# How the biaxial strain in the (111) plane must be set to reach the wanted Fermi velocity in ScS (rock salt)

Find the biaxial strain in the (111) plane that brings the Fermi velocity of ScS (rock salt) to 7.241 ×10⁵ m/s within 0.010 ×10⁵ m/s. Calculations use PBEsol in GPAW. Restrict the search to 0, +1.5, +3 and +4.5 %, since these are the only settings at which runs can be carried out.

Starting at +3 %, the calculation gives 7.309 ×10⁵ m/s. Too high, but the direction cannot be judged from one point. A second run at 0 % gives 7.534 ×10⁵ m/s. A straight line through the two latest results meets the target near +3.9 %, so the next run is at +4.5 %: 7.240 ×10⁵ m/s. That is close enough to the target, so we stop here.